## Finding the pressure that gives LiTa2HO6 (R3) a target density

At which pressure does the density of LiTa2HO6 (R3) come to 8.8 g/cm³, within 0.1 g/cm³? To answer this, r2SCAN calculations are run in the unnamed plane-wave code at several settings. The set of settings for which runs can be carried out is fixed to 0, 5, 10 and 20 GPa.

A first run is made at 0 GPa. It gives 8.0 g/cm³. So far the value is too low. It is known that pressure raises the density, and this points to 5 GPa as the next setting. The run there returns 8.3 g/cm³. A linear estimate from the last two results places the target near 13.3 GPa. The next run is therefore at 10 GPa, the closest setting available, and it gives 8.5 g/cm³. From the last two runs, a linear estimate puts the target at about 17.5 GPa. The run is made at 20 GPa, the nearest available setting, and gives 8.8 g/cm³. With this result inside the tolerance, the workflow stops, having used four runs in total.